For MgZnH4O4 (P2/m), we search for the biaxial strain in the (100) plane that yields a density of 3.39 g/cm³ within 0.01 g/cm³, running PBE+D3(BJ) calculations in Quantum ESPRESSO. We restrict the runs to -2.4, -1.2, 0, +1.2 and +2.4 %, and no intermediate settings are computed.

We begin at +2.4 % and obtain 3.15 g/cm³.

The value so far is too low. Since stretching a crystal usually lowers its density, the search moves to +1.2 %, which gives 3.21 g/cm³.

Drawing a straight line through the two latest results puts the target near -2.4 %. At -2.4 %, the closest setting on offer, the result is 3.39 g/cm³.

The value now falls within the tolerance, which ends the search after three runs.